Selecting among crystals of space group P31m by effective hole mass

Which of 11 crystals of space group P31m reaches an effective hole mass of 0.29 mₑ, within 0.02 mₑ? Candidates are calculated one after another with PBEsol in VASP 6.6.1. The table lists the minimum direct gap of every candidate, taken from earlier calculations.

| candidate | minimum direct gap (eV) |
|---|---|
| Al5InSb6 | 0.82 |
| Al5InN6 | 3.01 |
| Be5CdTe6 | 2.30 |
| Al3GaB2As6 | 0.53 |
| Y3AlIn2N6 | 0.96 |
| Al5InP6 | 2.09 |
| AlGa5P6 | 1.42 |
| Al6SbAs5 | 1.30 |
| Mg3Zn2CdSe3S3 | 1.73 |
| B6PN5 | 3.39 |
| Al5InAs6 | 1.46 |

Among crystals of space group P31m, a larger minimum direct gap has mostly gone with a larger effective hole mass in earlier results. The search uses this to choose candidates.

1. Starting with Al6SbAs5, the calculated effective hole mass is 0.26 mₑ.
2. To raise the value, AlGa5P6 (minimum direct gap 1.42 eV, so larger) is tried: 0.28 mₑ.

AlGa5P6 gives 0.28 mₑ, which meets 0.29 mₑ. Total: two runs.